The aim is a crystal among 9 films that contain gallium whose ionisation energy is 7.0 eV, within 0.1 eV. The ionisation energy is obtained with vdW-DF in SIESTA for one candidate after another. Geometries were taken from a prior relaxation with PBE.

The table lists the band gap of each candidate from earlier calculations.

| candidate | crystal structure | film | band gap (eV) |
|---|---|---|---|
| Al6Ga4As5P5(100) | – | 8 Å, P at the surface | 1.4 |
| GaN(110) | zinc blende | 4.8 Å | 1.2 |
| Ga2SbP(11-20) | R3m | 6.2 Å | 0.3 |
| AlGa4As5(010) | Cm | 6.1 Å | 0.5 |
| Ga2In3As4P(11-20) | R3m | 8.4 Å | 1.0 |
| Al6Ga4Sb5As5(100) | – | 8 Å, Sb at the surface | 0.8 |
| AlGaO3(100) | C2/m | 17.7 Å | 3.1 |
| Al3Ga2As5(100) | – | 8 Å, As at the surface | 1.4 |
| AgGaS2(110) | I-42d | 8.2 Å | 1.8 |

Earlier data on films that contain gallium show that the ionisation energy is mostly higher where the band gap is larger. This holds for films that contain gallium and directs the search.

1. Ga2In3As4P(11-20) comes first and gives an ionisation energy of 5.0 eV.
2. The result falls short of the target. AgGaS2(110), whose band gap is larger at 1.8 eV, follows and gives 6.0 eV.
3. The target lies above this value, so AlGaO3(100), at a larger band gap of 3.1 eV, is calculated next: 7.0 eV.

This crystal meets the target of 7.0 eV, so the search stops here.